The aim is a volume per atom of 6.07 Å³ for BN (zinc blende), with a tolerance of 0.01 Å³. The required uniaxial strain along z is located by a series of PBE calculations in the unnamed code. The settings considered here are restricted to -2.5, -1.5, 0, +1 and +2 %.

Starting at 0 %, the calculation gives 5.95 Å³.

It is known that stretching a crystal usually gives it more volume. With the current value too low, the calculation was therefore repeated at +2 %, which yielded 6.07 Å³. The target is thus reached within the tolerance, and the search was completed after two runs.